Which of 12 films with (110) faces has an ionisation energy of 5.795 eV, within 0.200 eV? We calculate the ionisation energy with LDA in Quantum ESPRESSO 7.5, one candidate at a time.

We already know the mean nearest-neighbour distance of each candidate from previous calculations. The values are as follows.

```
candidate,crystal structure,film,mean nearest-neighbour distance (Å)
SiO2(110),rutile,14.7 Å,1.7294
ScAlN2(110),P4/mmm,10.7 Å,2.0624
InP(110),zinc blende,10.3 Å,2.5046
B5P3N2(110),–,"8 Å, N at the surface",1.7293
Si4SeO7(110),–,"12 Å, Se at the surface",1.6455
In2Si2O7(110),C2/m,10.3 Å,1.7098
Pb2SeS(110),P4/mmm,8.9 Å,2.8685
HfSiO4(110),I4_1/amd,9.2 Å,1.7046
CsKO(110),half-Heusler,4.7 Å,2.5357
Sc2InN3(110),I4/mmm,6.7 Å,2.1811
AlSb(110),zinc blende,19.5 Å,2.6348
Sc3AlInN5(110),I4mm,8.8 Å,2.0957
```

Among films with (110) faces, a larger mean nearest-neighbour distance mostly goes with a lower ionisation energy, according to earlier results. This guides our next pick.

The first candidate is Sc2InN3(110). It gives 4.371 eV.

Too low. A smaller mean nearest-neighbour distance should help, so we try B5P3N2(110) (1.7293 Å) and get 5.274 eV.

That is too low, so we turn to a crystal with a smaller mean nearest-neighbour distance: HfSiO4(110), with 1.7046 Å. It gives 8.182 eV.

That is too high, so we turn to a crystal with a larger mean nearest-neighbour distance: In2Si2O7(110), with 1.7098 Å. It gives 7.610 eV.

With a target of 5.795 eV, the results and the search rule bound the mean nearest-neighbour distance below by 1.7098 Å and above by 1.7293 Å. No untried candidate lies within these bounds, so the search stops after four runs without a result. The closest result is that of B5P3N2(110), 5.274 eV.